In this example, the question is at which biaxial strain in the (0001) plane the Fermi velocity of TiAs (NiAs type) reaches 3.128 ×10⁵ m/s, within 0.004 ×10⁵ m/s. To answer it, we run calculations with r2SCAN in VASP. Keep in mind that runs can only be done at the following settings: -0.8, 0, +0.8 and +1.6 %.

To begin, a run at +1.6 % yields 3.096 ×10⁵ m/s. The first run already used a setting at the end of the range, and its value came out too low. That leaves only the settings on one side of it, so the next run uses 0 %. It gives 3.157 ×10⁵ m/s. Using a straight line through the two latest results, the estimate is about +0.76 %. The closest setting we can use is +0.8 %, and it yields 3.126 ×10⁵ m/s. That is within the tolerance, so +0.8 % is the answer, with 3.126 ×10⁵ m/s after three runs.